**A crystal with a set bulk modulus, sought among crystals of two elements**

Among 13 crystals of two elements, one with a bulk modulus of 300.53 GPa, within 10.00 GPa, is to be found. Candidates are calculated one at a time with PBEsol in VASP.

Values of mean nearest-neighbour distance from earlier calculations are given for each candidate in the table below.

```
candidate            mean nearest-neighbour distance (Å)
TeSe7 (Pm-3m)                                     2.8385
TaMo3 (Fm-3m)                                     2.7392
SiGe5 (I-4m2)                                     2.4294
AlNi (CsCl type)                                  2.4796
NiRu3 (P-6m2)                                     2.5715
W3Si (Pm-3n)                                      2.5244
SiO2 (I4_1/amd)                                   1.7655
NaHg (CsCl type)                                  3.1596
LiMg7 (Im-3m)                                     3.0522
MoN (P6_3mc)                                      2.1342
In2Se3 (R-3c)                                     2.6904
Rh2P (antifluorite)                               2.3742
NiS (NiAs type)                                   2.3401
```

Previous results for crystals of two elements indicate that a larger mean nearest-neighbour distance mostly comes with a lower bulk modulus. Candidates were chosen with this in mind.

For TaMo3, taken first, the bulk modulus is 265.30 GPa.

Below target, so the next candidate has a smaller mean nearest-neighbour distance: NiRu3 at 2.5715 Å, giving 306.99 GPa.

The crystal sought has been found.